Adjusting biaxial strain in the (11-20) plane to bring GaAlN2 (R-3m) to a target density

I want the biaxial strain in the (11-20) plane at which GaAlN2 (R-3m) has a density of 5.75 g/cm³, to within 0.01 g/cm³. The runs are PBEsol calculations in Quantum ESPRESSO 7.5. I can only run the calculations at -1, 0, +1 and +2 %.

Starting point: 0 %, giving 5.84 g/cm³. The value so far is too high. Since stretching a crystal usually lowers its density, I moved to +2 %, which gives 5.65 g/cm³. Taking the last two points as a straight line puts the target at roughly +0.9 %, so I go to +1 %, the nearest setting. It gives 5.75 g/cm³. That is inside the tolerance, and I need no further runs.